**Picking a crystal by density from crystals of space group Pm**

I look among 13 crystals of space group Pm for one with a density of 6.57 g/cm³, to within 0.30 g/cm³. Each candidate is calculated in turn with SevenNet-l3i5 in SevenNet 0.13.0.

The mean atomic mass of each candidate, known before the search:

\begin{tabular}{lr}
\hline
candidate & mean atomic mass (u) \\
\hline
HfTi3O8 & 38 \\
ZnCdCu2O4 & 46 \\
YSc6InN8 & 37 \\
Li4TaNb3Ge4O20 & 34 \\
PdPtIr2Si4 & 100 \\
ZrHf2SnO8 & 58 \\
Co2Ru2Si3Ge & 60 \\
ZrHf2SiO8 & 50 \\
PdIr3Si2Ge2 & 111 \\
Zr2CoCu & 76 \\
ZrHf2GeO8 & 54 \\
CoPt3Si4 & 95 \\
AlGa3O6 & 33 \\
\hline
\end{tabular}

In earlier results for crystals of space group Pm, mean atomic masses and densities mostly rise together, a higher mean atomic mass with a higher density. That guides which candidate I try.

I begin with ZrHf2GeO8 and get 7.68 g/cm³. Since the value is too high, I pick HfTi3O8, whose mean atomic mass is lower at 38 u. Result: 3.46 g/cm³. The linear estimate from the last two results is a mean atomic mass of roughly 50 u. The closest remaining candidate is ZrHf2SiO8, at 50 u. Result: 7.28 g/cm³. Drawing a straight line through the last two points, I expect the target near a mean atomic mass of 48 u. I take ZnCdCu2O4 (46 u) and get 5.83 g/cm³. No match found. I made four runs in total. The data so far and the search rule suggest the crystal should have a mean atomic mass from 46 u to 50 u, but every candidate left untried falls outside that range. The closest was ZrHf2SiO8 (7.28 g/cm³).